## Looking for the biaxial strain in the (001) plane that gives WMoSi3Ge (P4mm) the wanted volume per atom

Task: tune the biaxial strain in the (001) plane until WMoSi3Ge (P4mm) has a volume per atom of 14.6 Å³, within 0.1 Å³. All runs are PBE in CP2K. The available settings are limited to 0, +1.2, +2.4 and +3.6 %, and the answer must be sought among these.

At 0 % the first run comes out at 14.1 Å³. The value so far is too low. Since stretching a crystal usually gives it more volume, the next run uses +2.4 %, which gives 14.7 Å³. This falls within the tolerance of the target, and the search ends after two runs.